The question was which of 12 crystals that contain selenium reaches a band gap of 1.545 eV within 0.100 eV, and we answered it by calculating one candidate at a time with r2SCAN+D3(BJ) in GPAW 26.7.0. The crystal structures had been relaxed beforehand with PBEsol. For each candidate the mean atomic mass was known beforehand, as the table shows.

```
candidate	mean atomic mass (u)
Na4SeS (Pmmn)	34
Hg4TeSeS2 (P3m1)	134
CdSe (zinc blende)	96
Ga4SeS3 (Pm)	57
Al2SeS (Pmn2_1)	41
ZnSe (zinc blende)	72
MgCdSe2 (P3m1)	74
SnSe2 (rutile)	92
Cd4Se3S (P-4m2)	90
SrMgSe2 (R-3m)	67
AlInSe3 (Cc)	76
CaSe (rock salt)	60
```

For crystals that contain selenium, earlier results show a smaller band gap mostly where the mean atomic mass is higher, so this trend guides the search.

1. The search began with Na4SeS, with a result of 2.765 eV.
2. The result exceeds the target, so the next choice was SrMgSe2, with its higher mean atomic mass of 67 u. It gives 2.752 eV.
3. Too high, so a higher mean atomic mass was needed next. SnSe2, with a mean atomic mass of 92 u, yields 0.000 eV.
4. Joining the last two results by a straight line suggests a mean atomic mass of roughly 78 u. The closest remaining candidate is AlInSe3, at 76 u, which yields 1.607 eV.

The target, 1.545 eV, is thus matched within the tolerance, and the search ends with this crystal after four runs.